Question: which of 11 crystals of two elements reaches a Young's modulus of 108.6 GPa, to within 10.0 GPa? Candidates are run one after another with PBE in the unnamed code.

Here is the volume per atom for each candidate, taken from earlier calculations.

| candidate | structure | volume per atom (Å³) |
|---|---|---|
| TaIr3 | Cu3Au type | 15.1 |
| Ga2S3 | R-3c | 18.7 |
| Ag2S | Cmcm | 22.6 |
| LaS | rock salt | 25.4 |
| GeSe2 | I-42d | 29.6 |
| TiO2 | I4_1/amd | 11.7 |
| Mg7Zn | P-6m2 | 21.7 |
| Na2Te | P6_3/mmc | 28.4 |
| Ni3Ru | R-3m | 11.8 |
| ZnTe | wurtzite | 29.5 |
| AuPd | P4/mmm | 16.6 |

Among crystals of two elements, a larger volume per atom has mostly gone with a lower Young's modulus in earlier results, and the search uses that as a guide.

1. The first candidate is Mg7Zn, with a Young's modulus of 45.3 GPa.
2. Since that is too low, we pick Ga2S3, whose volume per atom is smaller at 18.7 Å³. Its result is 72.9 GPa.
3. Drawing a straight line through the last two points, the target should sit near a volume per atom of 14.8 Å³. TaIr3 is nearest among those left, with 15.1 Å³, and comes out at 519.7 GPa.
4. Going by a linear estimate through the last two results, the target needs a volume per atom of about 18.4 Å³. Next is AuPd, closest at 16.6 Å³, which gives 112.8 GPa.

That fits, so the search stops with this crystal.